**Finding the biaxial strain in its plane that gives TaWMoS6 (single layer) a chosen density of states near the Fermi level**

At what biaxial strain in its plane does the density of states near the Fermi level of TaWMoS6 (single layer) come to 0.25 states/eV per atom, within 0.01 states/eV per atom? To answer this, we carried out rev-vdW-DF2 calculations with Quantum ESPRESSO. All structures were taken from an earlier relaxation with r2SCAN. Only the settings -1.2, 0, +1.2 and +2.4 % are accessible in these calculations.

A first run at -1.2 % gives 0.36 states/eV per atom. Because the first run was made at an extreme setting and its value came out too high, the search can move in one direction only. With 0 %, the result is 0.31 states/eV per atom. The linear estimate based on the last two runs is about +1.4 %. At +1.2 %, the nearest setting available, the result is 0.27 states/eV per atom. The last step helped but was not large enough. A run further on, at +2.4 %, gives 0.25 states/eV per atom. This is within the tolerance, so the search is complete.